The biaxial strain in the (001) plane required for a chosen mean nearest-neighbour distance in BaSrHf2O6 (P4/mmm)

Find the biaxial strain in the (001) plane for which the mean nearest-neighbour distance of BaSrHf2O6 (P4/mmm) is 2.2457 Å, to within 0.0020 Å. The mean nearest-neighbour distance comes from PET-OMat-S+D3(BJ) calculations in UPET 0.3.1. The available settings are -2, -1, 0, +1 and +2 %. There are no runs at any other setting.

First run, at 0 %: 2.2356 Å.

We know that stretching a crystal usually moves its atoms apart. With the current value too low, that points to +1 %, and the run there gives 2.2444 Å. That is close enough to 2.2457 Å, within the tolerance, so the search ends after two runs.